Wanted is the biaxial strain in the (001) plane at which the density of V6GaGe (Pm-3) comes to 6.991 g/cm³, give or take 0.008 g/cm³. The answer comes from calculations with PBEsol in GPAW 26.7.0. Results can be obtained at -1, 0, +1 and +2 % only.

At 0 %, the first calculation gives 7.030 g/cm³. So far the value is too high. It is known that stretching a crystal usually lowers its density. This points to +2 % as the next setting. The result is 6.910 g/cm³.

Joined by a straight line, the last two runs reach the target at about +0.7 %. So the next run is at +1 %, the nearest setting available. It gives 6.988 g/cm³. The result is close enough to the target. No further runs are needed.

The following table gives all runs in sequence.

```
strain (%)  density (g/cm³)
0                     7.030
2                     6.910
1                     6.988
```